**A worked search through films with (110) faces for a given ionisation energy**

Among 11 films with (110) faces, the one with an ionisation energy of 7.25 eV is to be found, to within 0.10 eV. The candidates are calculated one at a time in SIESTA with PBEsol.

For each candidate, the band gap has been calculated before. The values are as follows.

| candidate | crystal structure | film | band gap (eV) |
|---|---|---|---|
| Na2ClF(110) | P4/mmm | 8.0 Å | 5.24 |
| Sn2H(110) | – | 9 Å, H-capped, H at the surface | 0.43 |
| Ti3Sn3Se2S10(110) | – | 8 Å, Se at the surface | 0.47 |
| TiSnS4(110) | – | 8 Å, S at the surface | 0.49 |
| Cs2NaScI6(110) | Fm-3m | 8.4 Å | 2.42 |
| ZrSiO4(110) | – | 9 Å, O at the surface | 4.16 |
| ZnO(110) | zinc blende | 9.7 Å | 1.37 |
| TiO2(110) | C2/m | 7.1 Å | 2.81 |
| ZrSiSeO3(110) | – | 9 Å, Se at the surface | 1.21 |
| ScCoTe(110) | half-Heusler | 4.2 Å | 0.28 |
| SiGe2Sn(110) | I-42d | 10.3 Å, H-capped | 0.98 |

For films with (110) faces, the band gap and the ionisation energy have mostly risen together in earlier results: a larger band gap went with a higher ionisation energy. The next candidate is chosen on this basis. A value of 5.89 eV is obtained for ZnO(110), the first candidate. The value is too low. The next candidate is therefore TiO2(110), whose band gap of 2.81 eV is larger, and 7.21 eV is found for it. The crystal that was sought has thus been found.